At which share of O replaced by Se does the lattice parameter c of YTaO4 (P2/c) come to 5.365 Å, to within 0.005 Å? We answer this question with PET-OMat-S calculations in UPET 0.3.1. Runs may be carried out at 0, 3.12, 6.25 and 12.5 %, and at no other settings.

The calculation at 6.25 %, our starting point, gives 5.379 Å. This is too high. With a single run the direction is not yet known, so a second run is made at 12.5 %. It gives 5.524 Å.

The result moved away from the target. A run on the opposite side, at 0 %, yields 5.332 Å. A linear estimate from the last two results places the target near 2.1 %. We therefore run at 3.12 %, the nearest setting available, and obtain 5.366 Å. This value is close enough to 5.365 Å, and the search is complete after four runs.